The strain along [001] under uniaxial stress is sought at which Ba2AgSbO6 (I4/m) has a transverse strain of −0.70 % within 0.07 %. Each run is a SevenNet-0+D3(BJ) calculation in SevenNet. The accessible settings are limited to -2.4, -1.2, +1.2 and +2.4 %.

First run: −1.2 %, with 0.36 %. So far the value is too high, and a crystal that is stretched in one direction usually shrinks across it. This points to +2.4 %, which gives −0.71 %. This meets the target within the tolerance, and no further runs are needed. Interpolated between runs, −0.70 % corresponds to about +2.37 %.